Electron affinity of TiO2 (rutile) as a function of thickness of a film with (001) faces

This section determines the thickness of a film with (001) faces for which the electron affinity of TiO2 (rutile) is 3.98 eV within 0.02 eV. All runs use r2SCAN in the unnamed plane-wave code. Runs are available at 5.8, 8.8, 11.7 and 14.6 Å and at no intermediate or further settings.

The first calculation is done at 8.8 Å and gives 3.76 eV.
The result is too low. A second run at 11.7 Å is needed to see the direction of the change and gives 3.70 eV.
Since the last step was in the wrong direction, 5.8 Å on the other side is tried next. The result is 3.97 eV.
Since this is close enough to 3.98 eV, the search is complete.